Using UPET with PET-OMat-S, I determine at which biaxial strain in the (110) plane the maximum zone-centre phonon frequency without LO shift of GaN (zinc blende) is 532 cm⁻¹, to within 3 cm⁻¹. The set of settings I can compute is fixed to -2.4, -1.2, 0, +1.2 and +2.4 %, and no other setting can be checked.

I start at 0 %. The result is 513 cm⁻¹. Too low so far. Since a single point does not tell me the direction, I run at −2.4 % as well and obtain 551 cm⁻¹. The linear estimate from the last two runs is about −1.2 %. The closest setting is −1.2 %. It gives 532 cm⁻¹. That meets the target of 532 cm⁻¹ within the tolerance, and the search ends after three runs.